Tuning the volume per atom of TiMoTe4 (P2_1/m) by biaxial strain in the (001) plane

I want to find the biaxial strain in the (001) plane at which TiMoTe4 (P2_1/m) has a volume per atom of 25.3 Å³, within 0.1 Å³. For this, I run PBE+D3(BJ) calculations in GPAW. The protocol allows runs at -3, -1.5, 0, +1.5 and +3 % and at no other settings.

I begin with a run at 0 % and obtain 24.9 Å³. So far the value is too low. It is known that stretching a crystal usually gives it more volume. I therefore choose +3 % as the next setting and obtain 25.8 Å³. A straight line through the last two runs reaches the target at about +1.3 %. The nearest available setting is +1.5 %, which gives 25.3 Å³. The result lies within the tolerance. I end the search after three runs.